Strain along [100] under uniaxial stress and the minimum direct gap of YBiTeO2 (I4mm)

The aim is to find the strain along [100] under uniaxial stress at which the minimum direct gap of YBiTeO2 (I4mm) reaches 1.444 eV, within 0.010 eV. This is determined by calculations with PBE+D3(BJ) in VASP 6.6.1. No settings other than 0, +0.8, +1.6 and +2.4 % are accessible to calculation.

At 0 %, the first run yields 1.538 eV.

At the limit of the range the value obtained was higher than required. The search therefore moves inward to +0.8 %, for which the calculation gives 1.440 eV.

This result lies within the tolerance, and the search ended.

An interpolation between the runs gives about +0.767 % for exactly 1.444 eV.